# Screening crystals of the WC type by minimum optical phonon frequency

The search covers 12 crystals of the WC type. The goal is a minimum optical phonon frequency within 10.00 cm⁻¹ of 81.34 cm⁻¹, computed with PET-OMat-S in UPET 0.3.1 for one candidate after another.

Earlier calculations give the mean nearest-neighbour distance of each candidate:

```
candidate  mean nearest-neighbour distance (Å)
ZrHf                                    3.1604
WP                                      2.4657
TiSe                                    2.6092
ZrSe                                    2.7571
NbAl                                    2.8692
AlCo                                    2.4734
CoAg                                    2.7092
VSe                                     2.5405
LiPd                                    2.6384
NiAg                                    2.7204
WC                                      2.2107
InPd                                    2.8011
```

In earlier results on crystals of the WC type, the minimum optical phonon frequency was mostly lower for those with a larger mean nearest-neighbour distance. This trend guides the choice.

The first calculation, for NbAl, gives a minimum optical phonon frequency of 203.52 cm⁻¹. Since the value exceeds the target, we pick ZrHf, with a larger mean nearest-neighbour distance of 3.1604 Å. Its result is 75.08 cm⁻¹. After two runs, ZrHf reaches 75.08 cm⁻¹, close enough to 81.34 cm⁻¹.